The question here is at which biaxial strain in the (0001) plane the band gap of Al3GaO6 (R-3) reaches 7.911 eV, to within 0.030 eV. We answer it with GLLB-SC calculations in GPAW. The geometries used here come from an earlier relaxation with PBEsol. The set of possible runs is fixed: -2, -1, 0, +1 and +2 %.

Starting at 0 %, the result is 7.678 eV.

That falls short of the target. To find out which way to go, we add a run at +2 %, and it gives 7.179 eV.

Drawing a straight line through the last two results puts the target at roughly -0.9 %. We therefore run at -1 %, the closest setting available, and get 7.838 eV.

Right direction, not far enough: the next run goes on to -2 % and gives 7.921 eV.

That is close enough to the target of 7.911 eV, and the search stops after four runs.